Among 11 crystals of space group Cmmm, we search for one with a maximum zone-centre phonon frequency without LO shift of 168.93 cm⁻¹ within 20.00 cm⁻¹, calculating each candidate separately with PET-OMat-S in UPET.

For each candidate, the volume per atom was already available from earlier calculations:

| candidate | volume per atom (Å³) |
|---|---|
| Ni9PdPt2 | 12.075 |
| Al6NiCu2Ru3 | 13.233 |
| Zn2NiH4 | 8.211 |
| CrPbO4 | 12.191 |
| CuIr | 13.700 |
| SiGeO4 | 8.869 |
| BiVO4 | 13.335 |
| NbW2MoSi8 | 13.917 |
| ZnAg3 | 17.119 |
| NbSbO4 | 13.911 |
| Ir3RuSi8 | 15.605 |

Among crystals of space group Cmmm, a larger volume per atom has mostly come with a lower maximum zone-centre phonon frequency without LO shift in earlier results. The search used this to decide which candidate to try. The first candidate is SiGeO4, and its maximum zone-centre phonon frequency without LO shift comes out as 839.63 cm⁻¹. Since the value is too high, the next candidate is Ni9PdPt2, with a larger volume per atom of 12.075 Å³. Its result is 260.06 cm⁻¹. The last two results give a linear estimate of about 12.579 Å³ for the volume per atom. Among the candidates left, CrPbO4 is closest with 12.191 Å³, and its result is 655.59 cm⁻¹. CrPbO4 moves the result away from the target instead of closer, so other factors besides the volume per atom matter. The search goes on. Since the value is too high, the next candidate is Ir3RuSi8, with a larger volume per atom of 15.605 Å³. Its result is 365.99 cm⁻¹. Too high, so a crystal with a larger volume per atom is tried: ZnAg3, at 17.119 Å³, which gives 180.06 cm⁻¹. The search stopped here, since this crystal gives the required value within the tolerance.